Searching crystals of four elements for a given effective hole mass

This page records a search among 13 crystals of four elements for an effective hole mass of 0.13 mₑ (tolerance 0.02 mₑ). Each candidate was calculated individually with PBE+D3(BJ) as implemented in VASP.

The minimum direct gap of each candidate is known from earlier calculations and is listed in the table below.

```
candidate    structure  minimum direct gap (eV)
YAgTeSe            R3m                     1.71
Ga3InTeSe3        P3m1                     0.35
Zn3CdSn2O6        Pmm2                     0.39
GaInSeS         P6_3mc                     0.59
MgCd2Sn3O6        P4mm                     0.86
ScBi2SbSe6         R3m                     0.43
Ga2In6Se5S3       P3m1                     0.46
AuBiH4O4          P2/m                     2.60
ZnCdSn2O4       P4/nmm                     1.14
ZrTiSeS5            Pm                     0.65
BeCdHgTe3         P3m1                     0.48
ScAlTeSe2          R3m                     1.43
ScSbTe2Se          R3m                     0.79
```

The selection is guided by earlier results for crystals of four elements: in these, a larger minimum direct gap mostly goes with a larger effective hole mass.

The first candidate is GaInSeS, whose effective hole mass comes out as 0.24 mₑ. The value lies above the target. Ga3InTeSe3, whose minimum direct gap is smaller at 0.35 eV, is therefore calculated next and gives 0.13 mₑ. Since the value is within the tolerance, this crystal is identified as the one sought, and no further candidates need to be examined.